## Finding the share of S replaced by Te that gives GaCuS2 (I-42d) a target formation energy

For GaCuS2 (I-42d), we look for the share of S replaced by Te at which the formation energy comes to −0.2469 eV/atom within 0.0200 eV/atom. All runs use PBEsol and are done in the unnamed code. Runs can be done at 0, 25, 50, 75 and 100 %, but not at any setting in between or beyond.

Our starting point is 75 %, which gives −0.3073 eV/atom. That is too low, and one run does not show which way to go, so a second run is made at 25 %. It gives −0.4903 eV/atom. A straight line through the last two runs reaches the target at about 92 %. The nearest available setting is 100 %, which gives −0.2356 eV/atom. That meets the target of −0.2469 eV/atom. The search is complete after three runs.

The table below lists every run described above, in the order in which they were made.

| share replaced (%) | formation energy (eV/atom) |
|---|---|
| 75 | −0.3073 |
| 25 | −0.4903 |
| 100 | −0.2356 |